**Search over pressure for a set mean nearest-neighbour distance of Ge5Sn3 (Pm)**

The question is which pressure brings the mean nearest-neighbour distance of Ge5Sn3 (Pm) to 2.544 Å, within 0.001 Å. Calculations with PBEsol in the unnamed plane-wave code answer it. Runs are possible only at 0, 0.5, 1 and 2 GPa.

First setting: 2 GPa. Result: 2.517 Å.
The value so far is too low. It is known that pressure usually brings the atoms closer together. This points to 0.5 GPa. The run there gave 2.537 Å.
A straight line through the last two results points to roughly -0.03 GPa. The next run uses 0 GPa, the nearest setting. It yields 2.545 Å.
The result lies within the tolerance. No further runs are needed.